Search over biaxial strain in the (001) plane for a wanted strain normal to the plane of TiSi2O6 (C222)

At which biaxial strain in the (001) plane does the strain normal to the plane of TiSi2O6 (C222) come to 1.45 %, within 0.20 %? Calculations with PBEsol, run in VASP, are used to settle this. No runs can be made between the listed settings, which are -1.5, -0.75, +0.75 and +1.5 %.

The first run, at -0.75 %, gives 0.96 %. The latest result is too low. The next setting is taken from the side indicated by the fact that a crystal that is stretched in a plane usually gets thinner across it, so the search proceeds to -1.5 %, where the value is 1.88 %. The settings -1.5 % and -0.75 % are neighbours among those available, and the target of 1.45 % lies between their results, yet neither result falls within the tolerance. The closest is -1.5 %, with 1.88 %. A straight line between the two results reaches the target at about -1.15 %.